I ran PBEsol in VASP to find the pressure at which Au (fcc) reaches a Young's modulus of 85.64 GPa. The tolerance was 2.00 GPa. The settings available to me are 0, 3, 6 and 12 GPa, and nothing in between.

At 0 GPa, the first result is 68.51 GPa. Since the first run already used a setting at the end of the range, there was nowhere to go but back. Its value had been too low. I moved to 3 GPa. That run gives 76.82 GPa. A linear estimate through the last two runs points to about 6.2 GPa. 6 GPa is the nearest setting available, and it gives 84.90 GPa. That is close enough to the target of 85.64 GPa, and I stopped there.